# Dependence of the density of SnTe (rock salt) on share of Sn replaced by Pb

A target density of 7.678 g/cm³, with a tolerance of 0.080 g/cm³, is set for SnTe (rock salt). The required share of Sn replaced by Pb is located by calculations with PBE in CP2K 2026.2. Runs are possible only at the following settings: 0, 25, 50, 75 and 100 %.

The first run, at 0 %, gives 6.123 g/cm³. The first run was made at one end of the available settings, and its value was too low. Only settings on one side remain, so 50 % was run next. It gave 7.006 g/cm³. Since the target was approached but not reached, the next run is made further on, at 100 %, giving 7.850 g/cm³. The results at 50 % and 100 % bracket the target. A run at 75 % is therefore made and yields 7.432 g/cm³. Neither 75 % nor 100 % gives a result within the tolerance, although the target of 7.678 g/cm³ lies between them and no setting exists between the two. The best of them is 100 %, at 7.850 g/cm³. A straight line between their results meets 7.678 g/cm³ at about 90 %.